The question here is at which biaxial strain in the (001) plane the minimum direct gap of KTaO3 (cubic perovskite) reaches 3.18 eV, within 0.01 eV. Calculations with rSCAN in VASP answer it. Keep in mind that we can only run the calculations at -2, -1, 0, +1 and +2 %, so the answer has to be one of those settings.

I started at 0 %, which gives 3.25 eV. The value is too high, but a single run cannot show which way the setting should change. A second run at -2 % gives 3.27 eV.

That step went the wrong way, so the next run is at +1 %, on the other side. It gives 3.18 eV. That is close enough to 3.18 eV, so no further runs were needed.